The aim is the strain along [0001] under uniaxial stress at which SnC (P6_3mc) has a band gap of 1.14 eV, to within 0.01 eV. Calculations use rSCAN in VASP 6.6.1. Geometries come from a prior relaxation with PBEsol. Only the settings 0, +0.5, +1 and +1.5 % are available for calculation, and no values in between can be run.

A first run at 0 % yields 1.18 eV. The opening run, at the extreme setting, gave a value above the target. That leaves settings on a single side, and +1 % came next, with a result of 1.09 eV. By a straight line through the last two runs, the target lies at about +0.44 %. Taking the nearest setting, +0.5 %, the result is 1.13 eV. Since the result is within the tolerance, the search ends.